The maximum zone-centre phonon frequency without LO shift of ScBO3 (R-3c) is to be brought to 1219 cm⁻¹, within 1 cm⁻¹. The required pressure is found by runs with PBE, done in VASP 6.6.1. Available settings: 0, 1.5, 3 and 6 GPa. No other settings can be run.

A first run at 0 GPa gives 1191 cm⁻¹. Too low a value was returned by the first run. That run had been made at an extreme setting. For this reason the remaining candidates all lie on one side, and 3 GPa is taken next. The result is 1205 cm⁻¹.

The target is placed at about 6.0 GPa by a straight line through the last two runs. The run at 6 GPa, the nearest setting, gives 1219 cm⁻¹. With this, the tolerance is met after three runs. No further runs are made.